Our aim is to find the biaxial strain in the (001) plane at which ZrTiNbN3 (Imm2) has a mean nearest-neighbour distance of 2.1817 Å, within 0.0010 Å. To this end we carry out a series of PBE calculations in VASP. In answering this, we are restricted to the settings at which a run can be made, namely -0.8, 0, +0.8 and +1.6 %.

Our first run is made at 0 % and returns 2.1786 Å. So far the result is too low. Physics tells us that stretching a crystal usually moves its atoms apart, and following that hint we move to +1.6 %, where the value comes out at 2.1886 Å. If we draw a straight line through the last two results, it meets the target at roughly +0.50 %. We therefore run at +0.8 %, the closest setting available, and obtain 2.1840 Å. The target of 2.1817 Å falls between the results for 0 % and +0.8 %, two adjacent settings, and neither is close enough to count. We therefore report the closer one, +0.8 %, with 2.1840 Å, and note that a linear estimate puts the target at about +0.46 %.